Calculations with r2SCAN in VASP 6.6.1 are used to determine the biaxial strain in the (001) plane at which the Fermi velocity of CdTe (rock salt) equals 4.52 ×10⁵ m/s, within a tolerance of 0.01 ×10⁵ m/s. The setup permits calculations at -0.5, 0, +0.5 and +1 %, and no other values can be chosen.

At 0 %, the calculation yields 4.61 ×10⁵ m/s. This is too high. Since a single run does not show in which direction to proceed, a second run is made at -0.5 %. It gives 4.63 ×10⁵ m/s.

The last step went in the wrong direction, so the next run is made on the other side, at +1 %. It gives 4.48 ×10⁵ m/s. A linear estimate from the last two runs places the target near +0.60 %. We therefore run at +0.5 %, the closest setting available, and obtain 4.53 ×10⁵ m/s. This agrees with the target of 4.52 ×10⁵ m/s within the tolerance, which concludes the search after four runs.

A complete list of the runs, given in the order in which they were performed, appears in the table below.

```
strain (%)  mean Fermi velocity (×10⁵ m/s)
0                                     4.61
-0.5                                  4.63
1                                     4.48
0.5                                   4.53
```